Searching among lanthanum-doped crystals for a given change in volume per atom

Which of 12 lanthanum-doped crystals has a change in volume per atom of −2.470 %, within 0.200 %? The change in volume per atom is calculated with MACE-MPA-0+D3(BJ) in MACE, one candidate at a time.

Earlier calculations supply the following values of distance to the site's neighbours:

```
candidate   crystal structure                                                             defect  mean distance to neighbours (Å)
SrSe                   I4/mmm  La-doped, +3% biaxial strain in the (001) plane, cell of 32 atoms                            3.076
Zr2TiSiO8               I-4m2                                         La-doped, cell of 36 atoms                            2.414
BaCu2S2                I4/mmm                                         La-doped, cell of 25 atoms                            3.142
BaSrZrHfO6             P4/mmm                                         La-doped, cell of 40 atoms                            2.281
ScAgP2S6                P-31c                                         La-doped, cell of 40 atoms                            2.854
ZrHfSnS6                 P3m1                                         La-doped, cell of 36 atoms                            2.755
Ba3Sc2S6               I4/mmm                                         La-doped, cell of 33 atoms                            3.416
HfSe2               CdI2 type                                         La-doped, cell of 27 atoms                            2.916
ThSiO4               I4_1/amd                                         La-doped, cell of 48 atoms                            2.481
Sr3Ti2O7               I4/mmm                                         La-doped, cell of 24 atoms                            2.736
Ce2ZrS6                 P-3m1                                         La-doped, cell of 36 atoms                            2.909
MgZn2O3                  P3m1                                         La-doped, cell of 36 atoms                            2.314
```

Earlier results for lanthanum-doped crystals show that those with a larger distance to the site's neighbours mostly have lower values of change in volume per atom. This guides the choice.

1. The first candidate is La-doped BaSrZrHfO6, with a change in volume per atom of 4.132 %.
2. This is above the target. A candidate with a larger distance to the site's neighbours should help, and La-doped BaCu2S2 has one, at 3.142 Å. Its result is −2.542 %.

Being close enough to −2.470 %, this crystal ends the search.